## Search over share of Se replaced by Sb for the lattice parameter a of ZrSe2 (CdI2 type)

The question is which share of Se replaced by Sb brings the lattice parameter a of ZrSe2 (CdI2 type) to 3.7154 Å, within 0.0050 Å. It is answered with PBE+D3(BJ) in VASP. Values are available at 0, 5.56, 12.5 and 25 %. Other settings have no entries.

The search begins at 0 %, with a result of 3.7389 Å. At the end setting of the first run, the value was too high. So the search can only move one way. 5.56 % comes next, with a result of 3.7329 Å.

A straight line through the last two runs reaches the target at about 21.8 %. The nearest available setting is 25 %. It gives 3.6414 Å. By a straight line through the last two points, the target lies at about 9.3 %. Nearest setting: 12.5 %. Result: 3.7144 Å. That is within the tolerance. In total the search took four runs.